Searching crystals of space group F-43m for a target mean nearest-neighbour distance

The task is to find, among 12 crystals of space group F-43m, a crystal with a mean nearest-neighbour distance of 2.30 Å, to within 0.04 Å, calculating one candidate at a time with PBEsol in VASP. To guide the choice, this is the mean atomic mass of every candidate, already known:

\begin{tabular}{lr}
\hline
candidate & mean atomic mass (u) \\
\hline
MnNiAuGe & 96 \\
Mg2CdSn & 70 \\
SrCaZrSnO6 & 43 \\
SrLaAgTeO6 & 56 \\
TaRhWMo & 141 \\
GaMo4S8 & 55 \\
LuCu5 & 82 \\
CsRbSnBr6 & 91 \\
TiNi4GeO8 & 35 \\
Mn4ZnCuO8 & 34 \\
Hf5SiN8 & 74 \\
CaLiNbPbO6 & 44 \\
\hline
\end{tabular}

What guides the choice is a trend in earlier results for crystals of space group F-43m: where the mean atomic mass is higher, the mean nearest-neighbour distance is mostly larger too.

We start with TaRhWMo, and its mean nearest-neighbour distance comes out as 2.72 Å. We're above the target, so we pick CsRbSnBr6, whose mean atomic mass of 91 u is lower. That gives 2.88 Å. The rule of thumb let us down with CsRbSnBr6, whose result moved away from the target. The mean atomic mass is only part of the picture, and we continue. We're above the target, so we pick CaLiNbPbO6, whose mean atomic mass of 44 u is lower. That gives 2.15 Å. Following a straight line through the last two results lands at a mean atomic mass near 54 u. GaMo4S8, at 55 u, is the nearest remaining match, and it gives 2.31 Å. So the search stops here, since this crystal is the one we were after, found after four runs.